# Finding the biaxial strain in the (0001) plane that gives Cd7Se2S5 (R3m) a chosen minimum direct gap

This search uses PBE in Quantum ESPRESSO 7.5 to find the biaxial strain in the (0001) plane at which Cd7Se2S5 (R3m) reaches a minimum direct gap of 0.40 eV within 0.02 eV. Keep in mind that the search is limited to the settings -4.5, -3, -1.5 and 0 %, because runs can only be carried out at these.

The first run, at 0 %, gives 0.54 eV.

With the starting setting at one extreme and its result too high, the remaining options all lay in one direction. Following that direction, −3 % was run next and gave 0.44 eV.

A linear estimate from the last two runs puts the target at roughly −4.2 %. The nearest setting available is −4.5 %, and the run there yields 0.34 eV.

Neither −4.5 % nor −3 % gives a result within the tolerance, although the target of 0.40 eV lies between them and they are neighbours among the available settings. We therefore take −3 % as the closest, with 0.44 eV. If the result changed linearly between the two, the target would be reached at about −3.6 %.